## Which biaxial strain in the (001) plane gives AgF (CsCl type) the wanted volume per atom

Search over the biaxial strain in the (001) plane for AgF (CsCl type), target volume per atom 12.61 Å³, tolerance 0.02 Å³. Method LDA, program SIESTA. Runs can be set up at -2, -1, 0, +1 and +2 %. Intermediate settings are not possible.

Run 1, at 0 %, gives 12.39 Å³.
Value too low at this point. Because stretching a crystal usually gives it more volume, the correction points toward +1 %. Run at +1 %: 12.49 Å³.
A linear estimate gives about +2.2 %. Run at +2 %, nearest possible: 12.60 Å³.
The target was 12.61 Å³, and this result is within tolerance. Done.

Below is a list of each run from first to last.

| strain (%) | volume per atom (Å³) |
|---|---|
| 0 | 12.39 |
| 1 | 12.49 |
| 2 | 12.60 |